# Which of the crystals of two elements has the shear modulus we want

We have 9 crystals of two elements and want the one whose shear modulus is 58.2 GPa, within 4.0 GPa. Each candidate gets its own WC calculation in SIESTA, one after another.

From earlier calculations we already know the mean nearest-neighbour distance of each candidate, which is listed here:

```
candidate    structure  mean nearest-neighbour distance (Å)
PtSn2         fluorite                               2.8156
CuAu3       Cu3Au type                               2.8194
Pt3Ru       Cu3Au type                               2.7485
MnAu         CsCl type                               2.7513
AgAu            P4/mmm                               2.8623
MgTe          wurtzite                               2.7940
Ti3Cu            Pm-3n                               2.5410
BeO        zinc blende                               1.6512
LaS          rock salt                               2.9174
```

For crystals of two elements, earlier results show that the mean nearest-neighbour distance and the shear modulus mostly move in opposite directions, with a larger mean nearest-neighbour distance going along with a lower shear modulus, and that guides the search.

First up is LaS, which gives 44.5 GPa.

Since that is too low, PtSn2, with a smaller mean nearest-neighbour distance of 2.8156 Å, is next. Result: 24.0 GPa.

The result for PtSn2 moved away from the target, against the rule of thumb, so the mean nearest-neighbour distance isn't the whole story. Still, the search goes on. We're below the target, so we pick Ti3Cu, whose mean nearest-neighbour distance of 2.5410 Å is smaller. That gives 58.0 GPa.

So this is the crystal we were looking for.